Calculations with PBE (VASP 6.6.1) are used to find the strain along [0001] under uniaxial stress that brings the transverse strain of AlGaSbAs (P3m1) to 0.305 %, within 0.030 %. Calculations are available only at the following settings: -1.6, -0.8, +0.8 and +1.6 %.

At -0.8 %, the initial calculation yields 0.141 %. The result so far is too low. Given that a crystal that is stretched in one direction usually shrinks across it, -1.6 % is chosen next and yields 0.287 %. This agrees with the target within the tolerance. The search ends after two runs.